The task is to find the pressure at which HgI (I4/mmm) has a lattice parameter a of 4.6245 Å, within 0.0200 Å. I use SevenNet-0+D3(BJ) in SevenNet for the calculations. I can only run the calculations at 0, 1, 2 and 3 GPa, so the answer must be picked from these settings.

At 0 GPa, the first result is 4.8715 Å.

The current result is too high. I use the fact that pressure usually shortens the lattice parameters to choose the side, and run 2 GPa. The result is 4.6255 Å. This meets the target of 4.6245 Å within the tolerance, and the search stops.